The aim was to find which of 11 crystals of space group R3m that contain oxygen had a refractive index of 1.431, within 0.030. The refractive index was calculated for one candidate at a time with PBEsol in VASP. Before the search, the band gap of each candidate was already known from earlier calculations:

```
candidate,band gap (eV)
BaTi2PbO6,2.277
ScAlSb2O6,3.065
KCNO,4.430
ScAlO3,4.036
AlSbO3,2.910
KPCO,3.271
BaSrZr2O6,3.273
ZrSnO3,2.672
ScGaO3,2.060
ScInO3,2.223
Rb2IBrO6,3.060
```

Candidates were chosen using a trend seen in earlier results for crystals of space group R3m that contain oxygen, where a larger band gap mostly came with a lower refractive index.

1. The search began with AlSbO3, whose refractive index came out as 2.317.
2. This was too high, so a crystal with a larger band gap came next: KCNO, with a band gap of 4.430 eV. It gave 1.442.

This crystal met the target of 1.431 and was therefore the one sought.